A screen of crystals of three elements for a desired minimum direct gap

Which of 10 crystals of three elements reaches a minimum direct gap of 0.86 eV, within 0.05 eV? To answer this, the minimum direct gap is calculated with WC in FLEUR, one candidate after another. Structural relaxation had been performed earlier with rVV10, and the resulting crystal structures were used as they were. Each candidate's mean atomic mass is available beforehand and is given in the following table.

```
candidate          mean atomic mass (u)
CdSnO2 (P4mm)                      65.8
CdGe2Cl6 (P-3m1)                   52.3
W3MoSe8 (P-6m2)                   106.6
WMoTe4 (P-6m2)                    131.7
Ge2SeS (Pmn2_1)                    64.1
CdGe2I6 (P-3m1)                   113.2
Ge2Sb2Te5 (P-3m1)                 114.1
W3MoTe8 (P-6m2)                   139.0
CdGe2Br6 (P-3m1)                   81.9
Sc2Ge2Te5 (P-3m1)                  97.0
```

For crystals of three elements, earlier results indicate that a higher mean atomic mass mostly comes with a smaller minimum direct gap. This relation is used to direct the search.

1. For the first candidate, CdGe2Br6, the result is 2.11 eV.
2. With the value too high, the next choice is WMoTe4, which has a higher mean atomic mass of 131.7 u and gives 0.83 eV.

With this result, the crystal in question is identified as the one that was sought, after two runs in total.